The aim was to identify, among 11 crystals of the Cu3Au type, a crystal whose density is 3.5 g/cm³ to within 0.2 g/cm³, with each candidate calculated in turn by PBE in the unnamed code.

The previously known mean atomic masses of the candidates are collected in the following table.

| candidate | mean atomic mass (u) |
|---|---|
| Ga3Se | 72.03 |
| Ca3Ru | 55.33 |
| HgGe3 | 104.62 |
| BeSn3 | 91.29 |
| BeSi3 | 23.32 |
| Pt3Te | 178.21 |
| BeC3 | 11.26 |
| BeGe3 | 56.73 |
| Cd3Fe | 98.27 |
| BaZn3 | 83.37 |
| Ca3H | 30.31 |

Earlier results for crystals of the Cu3Au type show that those with a higher mean atomic mass mostly have a higher density. This guides the choice among the candidates. For the first candidate, Ca3H, the calculation gives 1.5 g/cm³. As the result is too low, Ca3Ru was taken next because of its higher mean atomic mass, 55.33 u, and it gives 3.5 g/cm³. The target of 3.5 g/cm³ is met by Ca3Ru, with 3.5 g/cm³, after two runs.